Which of the crystals that contain lanthanum has the density I want?

The aim is a crystal with a density of 9.5 g/cm³, within 0.1 g/cm³, chosen from 15 crystals that contain lanthanum. Candidates are calculated one by one with r2SCAN in VASP. Each candidate comes with a known mean atomic mass, given in this table.

```
candidate	structure	mean atomic mass (u)
La2Y2Al2O9	P3m1	43.57
LaBe	CsCl type	73.96
LaSO	Cmce	62.32
LaAuGe	P6_3mc	136.17
LaInO3	cubic perovskite	60.35
BaLa2FeO6	R-3	56.70
K3LaCl6	Fm-3m	46.89
LaBi3O8	Cm	74.49
KLaTaFeO6	F-43m	51.08
LaZnNi4	P-6m2	73.18
LaTiFePbO6	F-43m	54.58
LaPd2As2	I4/mmm	100.32
LaFe2Si2	I4/mmm	61.35
LaLu5Sc2O12	Cm	64.78
La2O3	P-3m1	65.16
```

Among crystals that contain lanthanum, a higher mean atomic mass has mostly gone with a higher density in earlier results, so I let that steer the search.

I start with LaBi3O8, whose density comes out at 8.3 g/cm³. Too low, then. I move to LaPd2As2, whose mean atomic mass is higher at 100.32 u, and get 8.5 g/cm³. The value falls short, so I look for a higher mean atomic mass and pick LaAuGe, at 136.17 u. Its result is 9.5 g/cm³. That is within the tolerance, so this is the crystal I was looking for.